Target: density of states near the Fermi level of NbN (WC type) at 0.36 states/eV per atom ± 0.01 states/eV per atom. Variable: thickness of a film with (11-20) faces. Method PBEsol, program VASP. Crystal structures were relaxed with PBE before these calculations. Runs are available only at 5.9, 8.9, 11.8 and 14.8 Å.

At 11.8 Å: 0.43 states/eV per atom.

Above target, direction unknown from one point. Second run at 8.9 Å gives 0.56 states/eV per atom.

Further from the target after the last step. Other side, at 14.8 Å, gives 0.36 states/eV per atom.

That meets the tolerance. No further runs needed.